### Screening crystals with the wurtzite structure by band gap

Which of 8 crystals with the wurtzite structure has a band gap of 1.082 eV, within 0.200 eV? Candidates are calculated one at a time, using G0W0@LDA in ABINIT. These calculations start from structures relaxed with PBEsol. Each candidate's mean atomic mass is listed below. No calculation is needed for it.

```
candidate  mean atomic mass (u)
CuH                        32.3
MgSe                       51.6
MgO                        20.2
GaAs                       72.3
GaN                        41.9
MgTe                       76.0
SnC                        65.4
BeO                        12.5
```

For crystals with the wurtzite structure, mean atomic mass and band gap tend to move in opposite directions. Earlier results show a higher mean atomic mass mostly paired with a smaller band gap. This steers the choice.

1. GaN is calculated first. It gives 3.237 eV.
2. The value lies above the target. A candidate with a higher mean atomic mass is needed. MgSe, at 51.6 u, gives 3.809 eV.
3. Against expectation, MgSe moved the result away from the target. The mean atomic mass does not explain everything. As the value was too high, GaAs was taken next because of its higher mean atomic mass of 72.3 u. A value of 0.957 eV was obtained.

This crystal fits the requirement. No further candidates are needed.